This search looks for the biaxial strain in the (100) plane that gives HfTi3N4 (C2/m) a mean nearest-neighbour distance of 2.1033 Å, within 0.0010 Å. Each run is a calculation with r2SCAN in VASP 6.6.1. The calculations could be run only at -3, -2, -1 and 0 %.

At 0 %, the first calculation yields 2.1189 Å.

The result is too high. Basic physics says that stretching a crystal usually moves its atoms apart. This makes -2 % the sensible next setting. It returns 2.1038 Å. That is within the tolerance, so the search ends here.